The aim is to find the biaxial strain in the (001) plane at which Al2SnO5 (Cmcm) has a density of 4.79 g/cm³ (tolerance 0.01 g/cm³). Calculations were run with rigid-ion Morse in LAMMPS. The available settings are limited to -0.8, 0, +0.8 and +1.6 %.

Run 1 is at 0 % and gives 4.86 g/cm³.

It is known that stretching a crystal usually lowers its density. As the value at this point was too high, +0.8 % was chosen next and returned 4.82 g/cm³.

From a linear estimate the target should lie at roughly +1.40 %. The run is made at +1.6 %, the closest available setting, and returns 4.78 g/cm³.

The value is accepted, being within the tolerance, and the search ends.